We ask at which biaxial strain in the (001) plane the volume per atom of MnSO4 (Cmcm) reaches 11.883 Å³, within 0.020 Å³, and answer with PBEsol calculations in the unnamed plane-wave code. We treat the settings as a discrete list: -3.6, -2.4, -1.2 and 0 %. A run at any value outside this list is not possible.

The first run, at -2.4 %, gives 11.740 Å³. The value so far is too low. Since stretching a crystal usually gives it more volume, we move to -1.2 %, which gives 11.878 Å³. This result meets the target within the tolerance, and the search ends.